Candidates: 10 crystals of space group Amm2 that contain oxygen. Wanted: a minimum direct gap of 3.0 eV, tolerance 0.1 eV. The minimum direct gap is computed candidate by candidate with LDA in CP2K. The input structures had been relaxed with PBEsol first. Candidates and their known mean atomic mass:

```
candidate  mean atomic mass (u)
MgZn3O4                      36
MgCd3O4                      53
MgZn2CdO4                    41
KYTi2O6                      32
ZrTiPb2O6                    65
PbZrO3                       69
MgTiGeO5                     28
Cd2SeSO8                     39
KScTi2O6                     28
KTi2AlO6                     26
```

Among crystals of space group Amm2 that contain oxygen, a higher mean atomic mass mostly goes with a smaller minimum direct gap. This is known from earlier results. The search uses it to pick candidates.

Candidate 1 is MgCd3O4. The calculated minimum direct gap is 0.2 eV.

That is too low. Next comes a crystal with a lower mean atomic mass: KTi2AlO6, at 26 u. It gives 3.1 eV.

This crystal fits. The search is complete after two runs.